Selection by elastic constant C44 among crystals that contain vanadium

Among 13 crystals that contain vanadium, the one with an elastic constant C44 of 130.5 GPa, within 4.0 GPa, is sought. Candidates are calculated one after another with SevenNet-l3i5, using SevenNet 0.13.0. For each candidate, the formation energy has been determined in earlier calculations:

```
candidate             formation energy (eV/atom)
NbV3 (P4/mmm)                              0.053
Nb3V3As2 (R32)                            -0.340
VAl3N (Pm-3m)                              0.129
Zr4Ta3VC4N4 (P3m1)                        -0.712
Ta5VN6 (P-62m)                            -1.185
Zr3VMo2N6 (P3m1)                          -0.922
NbVSi3C5 (P3m1)                           -0.046
Ta3V3C2N (P3)                             -0.618
ScVNi2 (P4/mmm)                           -0.303
VNiSb (half-Heusler)                      -0.119
VCoSi4 (R-3m)                             -0.380
TiVMnFe (P4mm)                            -0.361
V4AlTe8 (F-43m)                           -0.401
```

In selecting candidates, use was made of the observation that crystals that contain vanadium with a higher formation energy mostly have a lower elastic constant C44, according to earlier results.

1. The first candidate is VNiSb, with a calculated elastic constant C44 of 35.0 GPa.
2. The result lies below the target, so Ta5VN6, whose formation energy is lower at -1.185 eV/atom, is calculated next. It yields 153.5 GPa.
3. The straight line through the two latest results indicates a formation energy of about -0.978 eV/atom. Among those left, Zr3VMo2N6, at -0.922 eV/atom, is nearest. It yields 78.3 GPa.

Within the set of candidates, the search produced no match. According to the results and the rule governing the search, a formation energy between -1.185 eV/atom and -0.922 eV/atom would be required. No untried candidate has a value in this interval. The result closest to it was 153.5 GPa, for Ta5VN6.